A crystal with an electron affinity of 4.02 eV, to within 0.06 eV, is to be found among 11 films with (11-20) faces. Each candidate is calculated in turn with PBEsol+D3(BJ) in SIESTA 5.4.2. The structures used here were obtained beforehand by relaxation with PBE.

Values of the band gap from earlier calculations are given below for all candidates.

```
candidate	crystal structure	film	band gap (eV)
AlInCdO4(11-20)	R3m	6.7 Å	1.18
MgZn3Se2S2(11-20)	P3m1	10.0 Å	2.35
MgZn3O4(11-20)	P3m1	4.9 Å	2.01
LiAlO2(11-20)	R-3m	8.5 Å	3.57
MgZn2CdO4(11-20)	P3m1	5.0 Å	1.64
B2SbAs(11-20)	P3m1	3.6 Å	1.00
In5As2P3(11-20)	R3m	8.6 Å	1.14
ZnS(11-20)	R3m	7.7 Å	2.85
AlInHgO4(11-20)	R3m	8.4 Å	1.06
GaInAsP(11-20)	R3m	10.4 Å	0.99
Al3Ga2Sb4As(11-20)	R3m	8.7 Å	0.79
```

A trend known from earlier results for films with (11-20) faces was used: a larger band gap mostly goes with a smaller electron affinity. For the first candidate, In5As2P3(11-20), a value of 3.89 eV is found. With the result too low, GaInAsP(11-20) is taken next, as its band gap of 0.99 eV is smaller. It gives 4.01 eV. The target of 4.02 eV is matched within the tolerance by this crystal, and the search was closed after two runs.